Using VASP with r2SCAN, we look for the strain along [0001] under uniaxial stress at which the transverse strain of LaYAl2O6 (R32) comes to -0.20 %, to within 0.04 %. At settings other than -2, -1, +1 and +2 %, no runs can be done.

With -2 % as the starting point, the value is 0.38 %. It is known that a crystal that is stretched in one direction usually shrinks across it. With the current value too high, that points to +1 %, and the run there gives -0.18 %. The target of -0.20 % is met within the tolerance, and the search is complete after two runs.